The search covers 13 crystals of 5 elements, with the goal of a Young's modulus of 66 GPa within 7 GPa. One candidate at a time is calculated with SevenNet-l3i5, run in SevenNet 0.13.0. The table below gives the volume per atom of each candidate, taken from earlier calculations.

```
candidate             volume per atom (Å³)
BaNa4SrCd2Sb4 (Pm)                    31.0
SrCa3Sc2Ru2O12 (R3)                   12.6
ZnCd4HgTe3Se3 (Cm)                    32.1
BaSr2CdFe2O6 (Cm)                     15.5
Na6Se2ClO8F (Fm-3m)                   16.1
Al3InSb2AsP (Cm)                      27.5
ZnCdHg4Te3Se3 (Cm)                    32.5
Ca2Hf4ZnSnO12 (Immm)                  12.9
La2HSeSF (P3m1)                       19.8
ZrHfSiGeO8 (I-4)                      10.4
Na4Zn4Sb2AsP (I4mm)                   22.4
MgScGa3CdO8 (R3m)                     11.8
Rb2LuYMg8Sb8 (C2/m)                   30.2
```

Earlier results for crystals of 5 elements show that those with a larger volume per atom mostly have a lower Young's modulus. This trend guides the choice of the next candidate. We begin with ZrHfSiGeO8, for which the calculation gives 229 GPa. As the result exceeds the target, we turn to a crystal with a larger volume per atom, namely BaNa4SrCd2Sb4 (31.0 Å³), which yields 18 GPa. A straight line through the last two results puts the target at a volume per atom of about 26.3 Å³. Of the candidates left, Al3InSb2AsP (27.5 Å³) comes nearest, and it gave 64 GPa. Its result matches the target of 66 GPa within the tolerance, so the search stops after three runs with this crystal.